Which of 11 crystals of three elements has a maximum zone-centre phonon frequency without LO shift of 1038.48 cm⁻¹, within 30.00 cm⁻¹? Candidates are calculated one at a time with r2SCAN in the unnamed plane-wave code.

Earlier calculations already give the mean nearest-neighbour distance of every candidate, listed below.

```
candidate           mean nearest-neighbour distance (Å)
LiNbSe3 (R3c)                                    2.4709
GaIn5N6 (P3m1)                                   2.1026
SiGe2Pb3 (P3m1)                                  2.7185
LuAlO3 (R-3c)                                    1.9435
AlAgSe2 (P6_3/mmc)                               2.4923
ScAlO3 (R-3c)                                    1.9111
MgZnS2 (R3m)                                     2.3695
In3Sb2As (I-4m2)                                 2.7564
Si2N2O (Cmc2_1)                                  1.6631
In3AsP2 (I-4m2)                                  2.5773
SiPbO4 (F-43m)                                   1.6740
```

Guiding the choice: in earlier results for crystals of three elements, those with a larger mean nearest-neighbour distance mostly had a lower maximum zone-centre phonon frequency without LO shift.

The search starts with MgZnS2, whose maximum zone-centre phonon frequency without LO shift comes out at 395.14 cm⁻¹.

Too low. Next is Si2N2O, which has a smaller mean nearest-neighbour distance (1.6631 Å), giving 1081.44 cm⁻¹.

The linear estimate from the last two results is a mean nearest-neighbour distance of about 1.7073 Å. Of the crystals left, SiPbO4, at 1.6740 Å, is nearest, and it gives 1055.04 cm⁻¹.

This is the crystal we were looking for, so the search stops here.